In this exercise we ask at which pressure the mean nearest-neighbour distance of W3MoS8 (Imm2) reaches 2.371 Å, within 0.001 Å. We answer it with LDA calculations in SIESTA. The available settings are limited to 0, 2, 4 and 8 GPa.

We start at 2 GPa. The result is 2.384 Å. So far the result is too high. Here it helps that pressure usually brings the atoms closer together. Following that, we move to 4 GPa, which gives 2.379 Å. A straight line through the last two runs reaches the target at about 7.2 GPa. The nearest available setting is 8 GPa, and it gives 2.370 Å. That is close enough to the target of 2.371 Å, and we can stop.